Among 11 crystals of space group C2 that contain germanium, I looked for one with a formation energy of −0.464 eV/atom, within 0.100 eV/atom, calculating the formation energy with MACE-MPA-0 in MACE for one candidate at a time.

The table below lists the mean nearest-neighbour distance of each candidate, as known from earlier calculations.

```
candidate     mean nearest-neighbour distance (Å)
SiGe3Sn2N8                                   1.85
ZrRuSi2Ge2                                   2.64
ZnGe2SnO7                                    1.82
MgGe2SnO7                                    1.82
CaCu2GeSe2S2                                 2.37
Hf2GeO6                                      1.84
ZrCoSi2Ge2                                   2.61
LaYGe2O7                                     1.87
TiTaSi3Ge                                    2.59
Si2GeCO8                                     1.55
Ti4Ni3Si3Ge2                                 2.46
```

In earlier results for crystals of space group C2 that contain germanium, the mean nearest-neighbour distances and formation energies mostly rise together, a larger mean nearest-neighbour distance going with a higher formation energy. I used this when choosing among the candidates. The first candidate was ZnGe2SnO7, for which the formation energy came out as −1.749 eV/atom. To bring the value up, the next crystal needed a larger mean nearest-neighbour distance. I took CaCu2GeSe2S2, with 2.37 Å, and the result was −0.691 eV/atom. A linear estimate from the last two results gives a mean nearest-neighbour distance of about 2.49 Å. The closest remaining candidate is Ti4Ni3Si3Ge2, with 2.46 Å, which gave −0.407 eV/atom. This is the crystal I was looking for, so the search ends here.